Among 10 crystals of three elements, I wanted to find one with a band gap of 3.2 eV, allowing 0.1 eV. Rather than calculating all of them, I computed the band gap with PBE+D3(BJ) in GPAW for one candidate after another. The crystal structures used here had previously been relaxed with PBE. The table below gives the mean atomic mass of every candidate, which was known before the search began.

| candidate | mean atomic mass (u) |
|---|---|
| ZnSiO3 (R-3) | 28.3 |
| ZnCdO2 (P4/mmm) | 52.4 |
| Ga2SbAs (Pmm2) | 84.0 |
| CaCu2O2 (I4_1/amd) | 39.8 |
| ZnSiN2 (Pna2_1) | 30.4 |
| Ga3InO6 (R3) | 42.0 |
| GaAlN2 (F-43m) | 31.2 |
| AlGa2As3 (P3m1) | 65.2 |
| AlInO3 (C2/m) | 38.0 |
| InCuSe2 (Pmn2_1) | 84.1 |

Earlier results for crystals of three elements show that those with a higher mean atomic mass mostly have a smaller band gap. I use this to guide the choice of the next candidate.

A first calculation, for AlGa2As3, gives 0.6 eV. The result is below the target. Moving to a lower mean atomic mass, I took ZnSiO3, at 28.3 u, which gives 3.5 eV. The straight line through the previous two points meets the target at a mean atomic mass near 32.1 u. I chose GaAlN2, at 31.2 u, as the nearest remaining candidate and found 2.6 eV. Too low. The next choice is therefore ZnSiN2, with a lower mean atomic mass of 30.4 u. Its result is 3.2 eV. This crystal is the one sought, and four runs were enough to find it.